At which strain along [001] under uniaxial stress does the volume per atom of RbKTiCl6 (F-43m) come to 26.372 Å³, within 0.007 Å³? We answer this with calculations using PET-OMAD-S in UPET 0.3.1. Runs are possible only at -0.5, 0, +0.5 and +1 %, and the search therefore stays within this set.

We begin with a run at 0 %. It gives 26.320 Å³. The current value is too low. Since stretching a crystal usually gives it more volume, the search moves to +0.5 %, which gives 26.370 Å³. This is close enough to the target of 26.372 Å³, and the protocol ends after two runs.